Locating the strain along [111] under uniaxial stress at which TiW (CsCl type) reached the desired density

The question was at which strain along [111] under uniaxial stress the density of TiW (CsCl type) would reach 12.314 g/cm³, within 0.006 g/cm³. Calculations with PBEsol in SIESTA 5.4.2 were used to answer it. Only the settings -2.4, -1.2, 0, +1.2 and +2.4 % were open to calculation.

The first run, at 0 %, gave 12.345 g/cm³. So far the result had been too high. It is known that stretching a crystal usually lowers its density. The search therefore moved to +1.2 %, and this gave 12.315 g/cm³. With this value inside the tolerance, the search was complete after two runs.